# Finding the biaxial strain in the (0001) plane that gives InCuP2Se6 (P-31c) a chosen volume per atom

Task: find the biaxial strain in the (0001) plane that brings the volume per atom of InCuP2Se6 (P-31c) to 22.872 Å³. The result may deviate by 0.050 Å³. We compute with PBE+D3(BJ) in VASP. The search is limited to the settings -0.75, 0, +0.75 and +1.5 %.

The first run is at +0.75 %. It gives 22.975 Å³. The value so far is too high. We know that stretching a crystal usually gives it more volume. The next setting is therefore -0.75 %. It gives 22.522 Å³. The runs at -0.75 % and +0.75 % lie on either side of the target. A run at 0 %, between them, follows. It returns 22.734 Å³. The target 22.872 Å³ lies between the results for 0 % and +0.75 %. No setting exists between these two. Neither result is within the tolerance. The best available is +0.75 %, giving 22.975 Å³. A line through both results meets the target at roughly +0.43 %.